Target density of states near the Fermi level among films with (110) faces that contain tungsten

Among 11 films with (110) faces that contain tungsten, the workflow seeks one with a density of states near the Fermi level within 0.020 states/eV per atom of 0.958 states/eV per atom, calculating the density of states near the Fermi level with PBEsol in Quantum ESPRESSO 7.5 for one candidate at a time. Each candidate's mean nearest-neighbour distance, as obtained in earlier calculations, is given here.

```
candidate     crystal structure                    film  mean nearest-neighbour distance (Å)
NiW(110)                 P4/mmm                  11.3 Å                                 2.55
NbW4(110)                I4/mmm                   6.7 Å                                 2.68
FeW3(110)                 Fm-3m                   4.4 Å                                 2.49
Nb4WO5(110)                   –  10 Å, W at the surface                                 1.99
AlRu2W(110)             Heusler                   4.3 Å                                 2.48
AuW(110)              CsCl type                  13.6 Å                                 2.74
TiRh2W(110)              P4/mmm                   9.8 Å                                 2.60
AlCoCuW(110)               P4mm                   7.9 Å                                 2.44
W(110)                      bcc                   9.0 Å                                 2.67
W5Mo2(110)                 C2/m                   8.6 Å                                 2.61
WP2(110)                   C2/m                   8.7 Å                                 2.37
```

The choice is guided by earlier results for films with (110) faces that contain tungsten: a larger mean nearest-neighbour distance there mostly comes with a higher density of states near the Fermi level. The search starts with AuW(110), whose density of states near the Fermi level comes out as 1.039 states/eV per atom. Since the value is too high, the next candidate is W(110), whose mean nearest-neighbour distance is smaller (2.67 Å). Result: 0.701 states/eV per atom. From a straight line through the last two runs, the target lies near a mean nearest-neighbour distance of 2.72 Å. NbW4(110) (2.68 Å) is nearest among the rest and gives 0.967 states/eV per atom. This is the crystal being looked for. The search ends after three runs.